### Biaxial strain in the (0001) plane required for a target volume per atom in W2MoN3 (P3m1)

The aim is the biaxial strain in the (0001) plane at which W2MoN3 (P3m1) has a volume per atom of 12.02 Å³, within 0.03 Å³. Runs with PBE in VASP are used to find it. Runs are available only at -2, -1, 0, +1 and +2 %.

The first run, at 0 %, gives 11.89 Å³. So far the value was too low. The next setting, +2 %, lies on the side indicated by the fact that stretching a crystal usually gives it more volume. Its result was 12.18 Å³.

A linear estimate points to roughly +0.9 %, so the next run is at the nearest setting, +1 %. It gives 12.04 Å³. The target of 12.02 Å³ is met within the tolerance, and the search is complete.